For K2TaNbO6 (P4/mmm), the pressure is sought at which the maximum zone-centre phonon frequency without LO shift equals 833 cm⁻¹ to within 3 cm⁻¹. The calculations use PBEsol in VASP. Runs can be carried out at the following settings only: 0, 2, 4 and 8 GPa.

At 0 GPa, the first calculation yields 819 cm⁻¹.

Since the first run was made at an extreme setting and returned a value that was too low, the search can continue in one direction only. The next run used 4 GPa and gave 849 cm⁻¹.

The last two runs, joined by a straight line, point to about 1.9 GPa. At 2 GPa, the nearest setting available, the result is 834 cm⁻¹.

This agrees with the target of 833 cm⁻¹ within the tolerance. The search stops.